# Finding the share of N replaced by P that gives AlN (wurtzite) a chosen lattice parameter c

The target is a lattice parameter c of 5.171 Å for AlN (wurtzite), within 0.070 Å. The setting to vary is the share of N replaced by P. Each run uses PET-OMAD-S in UPET. We can run the calculation at 0, 16.7, 66.7, 83.3 and 100 %, and at no other setting.

We start at 100 %. The result is 6.342 Å. An extreme setting was tried first. The value there is too high. Only one direction is left open. Setting 83.3 % is run next. It yields 6.097 Å. From the last two runs, a straight line gives about 20 %. We take 16.7 %, the nearest setting. It returns 5.163 Å. The target of 5.171 Å is met within the tolerance. The search stops here.